### Finding the pressure that gives Ge2TeSe (P4/mmm) the wanted mean nearest-neighbour distance

Here's a search for the pressure at which Ge2TeSe (P4/mmm) has a mean nearest-neighbour distance of 2.838 Å (tolerance 0.001 Å). All runs are PBEsol, done in GPAW 26.7.0. Runs are limited to 0, 0.5, 1, 1.5 and 2 GPa, and no other settings are available.

The first setting tried is 0 GPa, which gives 2.867 Å. As the value is too high and pressure usually brings the atoms closer together, the search shifts to 1 GPa. That run gave 2.852 Å.

A straight line through the last two runs hits the target at about 1.93 GPa. The nearest setting available is 2 GPa, which gives 2.838 Å. This one is inside the tolerance, which ends the search.

All of the runs mentioned so far are collected here, oldest first:

```
pressure (GPa)  mean nearest-neighbour distance (Å)
0                                             2.867
1                                             2.852
2                                             2.838
```